The question for this part of the work was at what share of Ti replaced by Zr the mean nearest-neighbour distance of TiCoSb (half-Heusler) comes to 2.517 Å, within 0.004 Å. We answered it with PBEsol calculations in the unnamed code. Our runs are restricted to 0, 25, 50, 75 and 100 %, which means any answer must come from among these points.

The search opened with a run at 50 %, which gave 2.558 Å.

That was higher than wanted, but one run could not show which way to go, so we probed at 25 % as well and found 2.532 Å.

A linear estimate from the latest two points places the target at roughly 11 %, and the run at the nearest setting, 0 %, returned 2.519 Å.

That is close enough to the target of 2.517 Å, and no further runs were needed.